Finding the pressure that gives YTaO4 (P-4m2) a set maximum zone-centre phonon frequency without LO shift

Search over pressure for YTaO4 (P-4m2): the maximum zone-centre phonon frequency without LO shift should come to 707.0 cm⁻¹ within 2.0 cm⁻¹. Calculations: r2SCAN, VASP 6.6.1. The available settings are 0, 2.5, 5, 7.5 and 10 GPa, and no runs can be made at other values.

Run 1 at 0 GPa yields 674.9 cm⁻¹. The first run used a setting at one end of the available range, and its value came out too low. Only settings on one side remain, so the next run uses 2.5 GPa. It gives 686.0 cm⁻¹.

From a linear estimate, the target lies at about 7.2 GPa. Running the nearest setting, 7.5 GPa: 706.2 cm⁻¹. That lies close enough to the target of 707.0 cm⁻¹, and the search stops here after three runs.